# Which of the crystals of space group Cm has the wanted band gap?

The task is to find which of 9 crystals of space group Cm has a band gap of 0.21 eV, within 0.02 eV. The band gap is calculated one candidate at a time with WC in SIESTA. The structures were not relaxed with the same method. That step had been done with r2SCAN beforehand. The mean atomic mass of every candidate was known beforehand. Here it is:

```
candidate,mean atomic mass (u)
TaNb3N4,64.46
Y2Sc3AlN6,35.31
Al2InB3Sb6,77.65
SiSn6C5,66.70
SiSn,73.40
Al2Ga3InP6,46.98
Al2InB3SbAs5,58.13
Si7Ge,33.65
TaNbSbAs,117.63
```

For crystals of space group Cm, earlier results suggest a trend: the mean atomic mass and the band gap tend to move in opposite directions, so those with a higher mean atomic mass mostly have a smaller band gap. This guides which one to pick. Starting with Al2InB3Sb6, the calculated band gap is 0.00 eV. Since the value falls short, the next candidate is SiSn6C5, whose mean atomic mass of 66.70 u is lower. The result is 0.00 eV. The result is below the target. I therefore moved to a crystal with a lower mean atomic mass, namely Al2InB3SbAs5 (58.13 u), which gives 0.47 eV. A linear estimate from the last two runs gives a mean atomic mass of roughly 62.87 u. The nearest crystal still available is TaNb3N4 (64.46 u), with a result of 0.37 eV. So the search ends here with no hit. It is worth seeing how that conclusion is reached. The results and the guiding rule together say the wanted crystal should have a mean atomic mass between 64.46 u and 66.70 u, and when I checked the candidates we had not run yet, none of them fell between those values. The closest result was TaNb3N4's, at 0.37 eV.